Here 12 crystals that contain boron are screened for a band gap of 6.108 eV, with a tolerance of 0.200 eV, by calculating one candidate after the other with HSE06 in VASP. These calculations start from structures that had already been relaxed with PBE+D3(BJ).

The table below gives the mean atomic mass of each candidate, which is already available.

```
candidate	mean atomic mass (u)
MgB2Cl8 (P-3m1)	30.0
AlBSb2 (P-6m2)	70.3
InB6N7 (Fmm2)	19.8
Al2B2SbAsN2 (Pmm2)	37.5
AlBAsN (P-6m2)	31.7
B2PN (Pmm2)	16.7
MgB2H8 (P-3m1)	4.9
Al3B3PN5 (P3m1)	17.9
AlBP2 (P-3m1)	24.9
AlGa3B2P6 (P-6m2)	37.0
AlB6Sb7 (Fmm2)	67.4
ScB5N6 (R32)	15.3
```

For crystals that contain boron, earlier results show that the band gap is mostly smaller where the mean atomic mass is higher, so the search follows that trend.

Al3B3PN5 was calculated first and gives a band gap of 1.760 eV. The result is too low, so a crystal whose mean atomic mass is lower comes next. That is MgB2H8 (4.9 u), which gives 6.146 eV. This is the crystal we were looking for, so the search stops here.